Calculations with PBEsol in VASP were used to determine the biaxial strain in the (001) plane for which TiO2 (P4_2/mnm) reaches a maximum zone-centre phonon frequency without LO shift of 776 cm⁻¹, within 1 cm⁻¹. The available runs are restricted to -0.5, 0, +0.5 and +1 %, and intermediate settings were not computed.

Starting at 0 %, we obtain 794 cm⁻¹. This is too high, and since one run does not show which way to go, we made a second run at −0.5 %, which gives 803 cm⁻¹. By a linear estimate from the last two results the target lies near +1.00 %, so the next run was at +1 %, the closest available, giving 776 cm⁻¹. This lies within the tolerance around the target of 776 cm⁻¹, so the search ends after three runs.